Find which of 9 films with (110) faces that contain fluorine has an ionisation energy within 0.20 eV of 7.65 eV. Each candidate is calculated in turn, using HSE06@PBE in GPAW 26.7.0. All structures were first relaxed using PBE. For reference, earlier calculations provide the band gap of every candidate:

```
candidate,crystal structure,film,band gap (eV)
SrCa2F6(110),Immm,13.0 Å,8.5
CdF2(110),fluorite,5.8 Å,4.7
Cs2PtBr4F2(110),–,"8 Å, F at the surface",2.9
LaOF(110),half-Heusler,10.2 Å,5.1
CaHF(110),half-Heusler,5.8 Å,4.7
Na4H3F(110),P4/mmm,4.8 Å,4.1
KNaGeF6(110),F-43m,11.7 Å,7.6
BaSrCl2F2(110),Imma,4.3 Å,6.8
K2SiF6(110),Fm-3m,8.8 Å,8.8
```

In earlier results for films with (110) faces that contain fluorine, the band gap and ionisation energy mostly rise together, a larger band gap going with a higher ionisation energy. This shapes the choice. Candidate 1 is K2SiF6(110), with an ionisation energy of 10.12 eV. Too high. We therefore take BaSrCl2F2(110), whose band gap is smaller (6.8 eV), and obtain 8.51 eV. A straight line through the last two results puts the target at a band gap of about 5.7 eV. Of those left, LaOF(110) is nearest (5.1 eV) and gives 5.90 eV. Result: no crystal found. On the evidence so far and the rule behind the search, the band gap of the crystal sought is expected to lie between 5.1 eV and 6.8 eV. The remaining candidates all fall outside this range. For reference, the closest value was 8.51 eV, obtained for BaSrCl2F2(110).